A crystal with a chosen maximum zone-centre phonon frequency without LO shift among crystals that contain nickel

The question is which of 10 crystals that contain nickel reaches a maximum zone-centre phonon frequency without LO shift of 175.1 cm⁻¹, within 10.0 cm⁻¹. Each candidate is calculated in turn, with LDA in CP2K 2026.2.

Table: volume per atom for each candidate, from earlier calculations.

```
candidate	structure	volume per atom (Å³)
NiSn	Pnma	15.781
CdNi3C	Pm-3m	10.788
Al2GaNi2	P3m1	12.953
NiI2	R-3m	27.377
Ni3Ge	Cu3Au type	10.590
LaNi2Ge2	I4/mmm	16.407
Al2CoNi	P4/mmm	11.057
FeNi	P4/mmm	10.475
CoNiO2	R-3m	9.005
Ni2Sn	P6_3/mmc	13.027
```

Among crystals that contain nickel, a larger volume per atom mostly goes with a lower maximum zone-centre phonon frequency without LO shift, according to earlier results. We use this to choose the next candidate.

Start with FeNi. The run gives 311.0 cm⁻¹. Above the target. Next candidate: NiSn, with a larger volume per atom of 15.781 Å³. Result: 227.4 cm⁻¹. Too high. So the next candidate has a larger volume per atom. This is LaNi2Ge2, at 16.407 Å³. Result: 249.0 cm⁻¹. The result for LaNi2Ge2 moved away from the target. This goes against the rule of thumb. So the volume per atom is not all that counts. The search goes on. We are above the target, which points to a larger volume per atom. The next candidate is NiI2, with a volume per atom of 27.377 Å³, and it gives 172.6 cm⁻¹. The run for NiI2 gives 172.6 cm⁻¹. The target is met. Total: four runs.